# A search among crystals of four elements for a given effective electron mass

An effective electron mass of 0.40 mₑ, within 0.02 mₑ, is sought among 11 crystals of four elements, calculating the candidates one by one with r2SCAN in VASP 6.6.1. Earlier calculations give the minimum direct gap of each candidate, as listed in the table below.

```
candidate           minimum direct gap (eV)
AlB4As4N (R3m)                        1.343
GaBPN (P3m1)                          0.748
Zn3CdHgSe5 (Imm2)                     0.925
Al8In2Sb5P5 (Cm)                      0.747
Ba2SrWO6 (R-3)                        3.435
AlGaIn2Sb4 (P-4m2)                    0.428
BeCd2SeS2 (P3m1)                      1.411
Mg2Cd6Se5S3 (Cm)                      1.479
Al3Ga2InN6 (Cm)                       2.474
Ba3HfTi2O9 (P-3m1)                    2.746
YTaPb2O6 (Pmm2)                       2.938
```

Since earlier results for crystals of four elements mostly pair a larger minimum direct gap with a larger effective electron mass, the search is steered accordingly. Starting with Al3Ga2InN6, the result is 0.25 mₑ. Since the result is too low, YTaPb2O6 is taken next, with its larger minimum direct gap of 2.938 eV. It gives 0.40 mₑ. With this value inside the tolerance, the search is complete after two runs.